This section searches 15 crystals of space group R3 that contain silicon for a transverse speed of sound of 3.414 km/s, within 0.080 km/s. Each candidate is calculated in turn with SevenNet-l3i5 in SevenNet 0.13.0.

For each candidate, the volume per atom is already known from previous calculations. The table collects these values.

| candidate | volume per atom (Å³) |
|---|---|
| CrFeCo6Si8 | 11.1 |
| Co3IrSi3Ge | 12.0 |
| MgZnSi2O6 | 9.2 |
| FeCo6RuSi8 | 11.2 |
| Hf3Si3N8 | 11.7 |
| Co3PdSi4 | 11.7 |
| Si3Pb3N8 | 13.2 |
| Ni6IrRuSi6Ge2 | 12.5 |
| Ni8Si7Ge | 11.7 |
| Os4Si3Ge | 14.0 |
| Zr3Si3N8 | 11.9 |
| Ir8Si7Ge | 13.7 |
| Ru8Si7Ge | 13.5 |
| Co4SiGe3 | 12.1 |
| Ru4Si3Ge | 13.7 |

Among crystals of space group R3 that contain silicon, a larger volume per atom mostly goes with a lower transverse speed of sound. The search uses this to pick candidates.

Ru8Si7Ge is calculated first. It gives 2.563 km/s. The value is below the target. The next candidate should have a smaller volume per atom. Co4SiGe3 has 12.1 Å³, and it gives 2.596 km/s. The target is higher than this. A smaller volume per atom is needed. CrFeCo6Si8, with 11.1 Å³, yields 3.416 km/s. This value is close enough to the target. No further crystal is checked.